### Searching among crystals that contain aluminium for a crystal with a chosen effective electron mass

Among 9 crystals that contain aluminium, one with an effective electron mass of 0.238 mₑ within 0.010 mₑ is sought. The calculations use r2SCAN in the unnamed plane-wave code, one candidate at a time.

From earlier calculations, minimum direct gap is already known for each candidate:

<table>
<tr><th>candidate</th><th>structure</th><th>minimum direct gap (eV)</th></tr>
<tr><td>Li2Al2SeS3</td><td>C2</td><td>3.84</td></tr>
<tr><td>ScAlN2</td><td>P4/mmm</td><td>1.13</td></tr>
<tr><td>YAl6GaO12</td><td>P1</td><td>4.98</td></tr>
<tr><td>YAl3In2N6</td><td>P3m1</td><td>2.06</td></tr>
<tr><td>Sc2Al2InN5</td><td>C2/m</td><td>2.43</td></tr>
<tr><td>AlGaInP3</td><td>P6_3mc</td><td>1.46</td></tr>
<tr><td>Al4SbAs3</td><td>Cm</td><td>1.54</td></tr>
<tr><td>AlGaIn2S6</td><td>R3</td><td>1.69</td></tr>
<tr><td>AlBiO3</td><td>I4/mcm</td><td>2.18</td></tr>
</table>

The choice of candidates draws on earlier results for crystals that contain aluminium, in which those with a larger minimum direct gap mostly show a larger effective electron mass. The first candidate is YAl6GaO12, with an effective electron mass of 0.388 mₑ. Too high. Next is Li2Al2SeS3, whose minimum direct gap of 3.84 eV is smaller, with a result of 0.421 mₑ. That is further from the target than before, so the minimum direct gap of Li2Al2SeS3 did not predict it well. The search continues. Since the result is above the target, AlBiO3 is chosen next for its smaller minimum direct gap of 2.18 eV. Its result is 0.241 mₑ. This crystal is the one that was looked for, and the search ends here.